We want to find the biaxial strain in the (0001) plane at which BiFeO3 (R3c) has a mean nearest-neighbour distance of 2.0525 Å, allowing a tolerance of 0.0008 Å. The calculations use MACE-MPA-0 in MACE. The calculations are restricted to the following settings: -3, -2, -1 and 0 %.

Starting at -3 %, we obtain 2.0481 Å. With the value too low, the choice of the next setting follows from the fact that stretching a crystal usually moves its atoms apart. Accordingly, -1 % is tried next, and it yields 2.0577 Å. From a straight line through the latest two values, the target falls at roughly -2.1 %. Running the nearest setting, -2 %, gives 2.0520 Å. This lies within the tolerance, which completes the search.